The aim is a density of 4.78 g/cm³ for FeB4 (Pnnm), within 0.01 g/cm³, and the setting to vary is the biaxial strain in the (100) plane. Each run is a PBEsol calculation in GPAW. Runs are possible at -2.4, -1.6, -0.8 and 0 %, and at no other settings.

The first run, at 0 %, gives 4.66 g/cm³.

The current result is too low. I use the fact that stretching a crystal usually lowers its density, so -0.8 % is the natural next step. It gives 4.70 g/cm³.

Drawing a straight line through the last two results, I expect the target near -2.40 %. I take the closest available setting, -2.4 %, and get 4.78 g/cm³.

This is close enough to the target of 4.78 g/cm³, and the search ends after three runs.